This search aimed to find the pressure that brings the effective electron mass of BN (P6_3/mmc) to 0.618 mₑ, within 0.007 mₑ. All runs used GFN1-xTB in tblite. Runs were only possible at 0, 0.5, 1 and 2 GPa.

We started at 0.5 GPa, which gave 0.657 mₑ.

Too high. With only one point the direction was unclear, so we ran a second calculation at 1 GPa, which gave 0.620 mₑ. This was within the tolerance, so the search ended after two runs.